### Which strain along [100] under uniaxial stress gives V2O5 (P2_1/m) the wanted minimum direct gap

Target: a minimum direct gap of 1.741 eV ± 0.007 eV for V2O5 (P2_1/m), by adjusting the strain along [100] under uniaxial stress. Calculations: rVV10, the unnamed code. Settings available for runs: -1.2, 0, +1.2 and +2.4 %. Intermediate values are not covered.

Starting at +1.2 %, the result is 1.762 eV. The result lies above the target. To find the direction, a second run at −1.2 % follows, giving 1.696 eV.

A linear estimate from the last two points puts the target near +0.4 %. We run at 0 %, the closest setting, and get 1.729 eV. No setting reaches the target. 0 % and +1.2 % are neighbouring settings whose results bracket 1.741 eV, but neither lies within the tolerance. The closer one is 0 %, with 1.729 eV. A straight line between the two results reaches the target at about +0.4 %.

Below is the full list of runs described above, in chronological order.

```
strain (%)  minimum direct gap (eV)
1.2                           1.762
−1.2                          1.696
0                             1.729
```